Finding the strain along [11-20] under uniaxial stress that gives TaSi3C4 (P3m1) a chosen transverse strain

The aim is to find the strain along [11-20] under uniaxial stress at which TaSi3C4 (P3m1) has a transverse strain of 0.26 %, within 0.05 %. Each run is a PBE calculation in VASP. The available settings are -3, -1.5, +1.5 and +3 %, and no others can be run.

At +3 %, the first value is -0.55 %.

So far the result is too low. It is known that a crystal that is stretched in one direction usually shrinks across it. This points to +1.5 % as the next setting, which gives -0.27 %.

A straight line through the last two runs reaches the target at about -1.3 %. The nearest available setting is -1.5 %, which gives 0.26 %.

This is within the tolerance. The search is complete.